This search covers 13 point defects in crystals that contain zirconium. The target is a change in volume per atom of 1.612 %, within 0.200 %. We run PBE+D3(BJ) in VASP for one candidate at a time. Earlier calculations provide one more number per candidate, the distance to the site's neighbours. See the table.

| candidate | crystal structure | defect | mean distance to neighbours (Å) |
|---|---|---|---|
| ZrNbMo2S8 | P3m1 | Fe-doped, cell of 36 atoms | 2.33 |
| ZrTiTe4 | P2/m | Al-doped, cell of 24 atoms | 2.80 |
| ZrMoS4 | P-6m2 | Ti-doped, cell of 24 atoms | 2.43 |
| ZrSe2 | CdI2 type | I-doped, cell of 27 atoms | 2.97 |
| ZrSnSe2S2 | P3m1 | Bi-doped, cell of 24 atoms | 2.74 |
| ZrPCl | P3m1 | S-doped, +0.8% biaxial strain in the (0001) plane, cell of 27 atoms | 2.58 |
| ZrTiSe4 | P2/m | 6.25% Bi, −1.5% biaxial strain in the (100) plane | 3.00 |
| ZrHf2Se2S4 | C2/m | 25% As | 2.68 |
| ZrHfSeS3 | P3m1 | P-doped, cell of 36 atoms | 2.55 |
| Zr2Te2SeS | P3m1 | Br-doped, cell of 24 atoms | 2.82 |
| ZrSnSe4 | P2/m | I-doped, cell of 24 atoms | 3.04 |
| ZrHf2SeS5 | P3m1 | Sb-doped, cell of 36 atoms | 2.94 |
| ZrHfSnSe6 | P3m1 | In-doped, cell of 36 atoms | 2.75 |

Earlier results for point defects in crystals that contain zirconium show a pattern. Those with a larger distance to the site's neighbours mostly have a larger change in volume per atom. This guides our choice. The search begins with Ti-doped ZrMoS4, which gives −1.998 %. The result is too low, so we go to a larger distance to the site's neighbours. The next candidate is Br-doped Zr2Te2SeS (distance to the site's neighbours 2.82 Å). We get −0.705 %. The result is too low. Next comes a crystal with a larger distance to the site's neighbours. We take I-doped ZrSnSe4 (3.04 Å) and get 3.946 %. A linear estimate from the last two results gives a distance to the site's neighbours of about 2.93 Å. Among the crystals left, Sb-doped ZrHf2SeS5 is nearest, at 2.94 Å. It gives 0.122 %. A straight line through the last two results reaches the target at a distance to the site's neighbours of about 2.98 Å. The nearest remaining candidate is I-doped ZrSe2, with 2.97 Å. We get 1.558 %. The search ends here, after five runs. This is the crystal we looked for.